# Finding the biaxial strain in the (0001) plane that gives Al2AsP (P3m1) a chosen density

At which biaxial strain in the (0001) plane does the density of Al2AsP (P3m1) come to 3.07 g/cm³, within 0.01 g/cm³? Calculations with PBEsol in Quantum ESPRESSO answer this. Runs are available only at the following settings: 0, +1.2, +2.4 and +3.6 %.

The first calculation is done at +2.4 % and comes out at 2.96 g/cm³.

The value so far is too low. Since stretching a crystal usually lowers its density, the next setting to try is 0 %, and it gives 3.07 g/cm³.

That is within the tolerance of the target, so the search ends after two runs in total.